### Searching crystals that contain niobium for a target formation energy

The question is which of the 12 crystals that contain niobium reaches a formation energy of -1.894 eV/atom within 0.100 eV/atom. Each candidate gets its own calculation with vdW-DF-cx in SIESTA.

Earlier calculations give the mean nearest-neighbour distance for each candidate. They are listed below.

```
candidate,structure,mean nearest-neighbour distance (Å)
TiNbSi2,Cmmm,2.579
Sr2TiNbO6,P4/mmm,2.127
TaNbWP3,Cm,2.492
NbW,Cmmm,2.779
Hf2NbN3,Immm,2.224
NbCo6Si2Ge4,P-6m2,2.409
TaNbS5,Amm2,2.380
NbIr,P4/mmm,2.789
NbAuSe2O7,Cmcm,1.876
NbPt2Te6,C2/m,2.736
TaNbO5,P2_1/m,1.889
TaNbO5,Cmcm,1.908
```

Earlier results on crystals that contain niobium give a trend. Where the mean nearest-neighbour distance is larger, the formation energy is mostly higher. The choice of candidate follows it.

The search starts with TaNbO5 (P2_1/m). The result is -2.900 eV/atom.

The result is below the target, so a crystal with a larger mean nearest-neighbour distance comes next. This is Sr2TiNbO6, with 2.127 Å. Its result is -3.436 eV/atom.

The result for Sr2TiNbO6 moved away from the target, against the rule of thumb. So the mean nearest-neighbour distance is not all that counts. The search goes on. Since the result was too low, the search moved to TiNbSi2, a crystal with a larger mean nearest-neighbour distance of 2.579 Å. Its value was -0.477 eV/atom.

By a straight line through the last two results, the target lies near a mean nearest-neighbour distance of 2.363 Å. TaNbS5 comes closest among the rest (2.380 Å) and gives -0.802 eV/atom.

This is above the target. A candidate with a smaller mean nearest-neighbour distance is needed, and Hf2NbN3 (2.224 Å) is chosen. It gives -1.931 eV/atom.

This crystal meets the target of -1.894 eV/atom. The search stops here.